## Screening crystals that contain antimony by transverse speed of sound

Using MACE with MACE-MPA-0, the transverse speed of sound is calculated for one candidate at a time, to find which of 10 crystals that contain antimony has a value of 2.044 km/s, within 0.030 km/s.

For every candidate, the mean atomic mass is already available, as shown below.

| candidate | mean atomic mass (u) |
|---|---|
| Li9SbAs2 (Immm) | 28 |
| ScCdSbS (R3m) | 78 |
| Ba2Ca2BiSbS (I4mm) | 103 |
| AlGaIn2Sb2As2 (Fmm2) | 90 |
| Al3In2SbAs4 (Cm) | 73 |
| Ga12BiSb4AsP6 (Cm) | 75 |
| Al2In2SbAs3 (Amm2) | 79 |
| In5SbP4 (I-4) | 82 |
| Ga4BSb2As3 (R3m) | 76 |
| Li2ScSbS4 (C2/m) | 39 |

For crystals that contain antimony, previous calculations suggest that a higher mean atomic mass usually goes together with a smaller value of the transverse speed of sound. The search made use of this trend.

For the first candidate, In5SbP4, the calculated transverse speed of sound is 2.289 km/s.

This is too high, so the next candidate has a higher mean atomic mass: AlGaIn2Sb2As2, with 90 u. It gives 2.104 km/s.

The value is too high. The next choice is therefore Ba2Ca2BiSbS, which has a higher mean atomic mass of 103 u, and its result is 2.060 km/s.

Since this lies within the tolerance, this crystal is the one being searched for.